# Strain along [001] under uniaxial stress and the band gap of Si2GeSnO8 (Pm)

We seek the strain along [001] under uniaxial stress at which Si2GeSnO8 (Pm) has a band gap of 4.546 eV, within 0.005 eV. The answer comes from GLLB-SC calculations in GPAW 26.7.0. These calculations start from structures relaxed beforehand with r2SCAN. The available settings are 0, +0.8, +1.6 and +2.4 %. No others can be used.

The first run, at 0 %, gives 4.615 eV.
The search started from an extreme setting. That run gave a value that was too high. All remaining settings therefore lie on one side. The next choice was +1.6 %, which gave 4.546 eV.
The value falls within the tolerance. The search took two runs in all.